How the shear strain between [100] and [001] can be chosen to give ZnGeP2 (I-42d) a set mean nearest-neighbour distance

Our aim is to find the shear strain between [100] and [001] at which ZnGeP2 (I-42d) has a mean nearest-neighbour distance of 2.320 Å, within 0.001 Å. To this end we carry out a series of LDA calculations in VASP. The calculations, however, can be carried out only at 0, +1.12, +2.25 and +3.38 %, so any answer has to come from among these settings.

Starting at 0 %, we obtain 2.326 Å.

A value that is too high at an end of the range tells us which way to go, since settings exist on one side only. The next step is +2.25 %, and this run gives 2.320 Å. This meets the target of 2.320 Å within the tolerance, which brings the search to an end.